### Solution sheet: strain along [001] under uniaxial stress and the transverse strain of WMoO6 (Cmm2)

We look for the strain along [001] under uniaxial stress that brings the transverse strain of WMoO6 (Cmm2) to -0.377 %. A deviation of 0.100 % is allowed. The method is PET-OMAD-S, in UPET. Runs are possible only at -3, -1.5, +1.5 and +3 %.

First run: +3 %. Result: -0.817 %.

The result is too low. Recall that a crystal that is stretched in one direction usually shrinks across it. We therefore try -1.5 % and get 0.614 %.

A straight line through the last two runs reaches the target at about +1.6 %. The nearest available setting is +1.5 %. It gives -0.442 %.

The value lies within the tolerance, so we stop.